Search for a prescribed density among crystals that contain oxygen

The target is a density of 7.6 g/cm³ within 0.1 g/cm³. Candidates are 14 crystals that contain oxygen, calculated successively with GFN1-xTB in tblite.

The table gives the known mean atomic mass of every candidate.

| candidate | structure | mean atomic mass (u) |
|---|---|---|
| RuO2 | rutile | 44 |
| Ru3PbO8 | Cmmm | 53 |
| Ga6BiPO14 | R3m | 40 |
| TiO2 | fluorite | 27 |
| VGa3O7 | R3m | 34 |
| MgGa4CdO8 | F-43m | 39 |
| Ga3PO7 | R3m | 32 |
| AlGa3O6 | R-3 | 33 |
| ZnGa4CdO8 | C2/m | 42 |
| MgGa2O4 | Imma | 33 |
| Ga8GeSnO16 | P-1 | 39 |
| RuO2 | Pa-3 | 44 |
| NbRu3O8 | R-3 | 44 |
| Ga3NO3 | R-3m | 39 |

Guided by earlier results, in which crystals that contain oxygen with a higher mean atomic mass mostly show a higher density, the search proceeds accordingly.

1. For NbRu3O8, the first candidate, the density is 7.4 g/cm³.
2. The value is too low. Ru3PbO8, with a higher mean atomic mass (53 u), gives 7.6 g/cm³.

With this result, the crystal matching 7.6 g/cm³ is found.